The gap between filled and empty levels of InP (wurtzite) should come to -0.01 eV (tolerance 0.03 eV). The share of P replaced by Sb is varied, and each setting is calculated with PBEsol in the unnamed code. We can set up runs at 0, 5.56, 12.5 and 25 % and at no other setting.

Run 1, at 5.56 %, yields 0.48 eV. With the value above target, the next run goes to 12.5 % to see the trend. It gives 0.21 eV.

The step helped but fell short. Next is 25 %, with 0.00 eV. This meets the target of -0.01 eV. Search ends.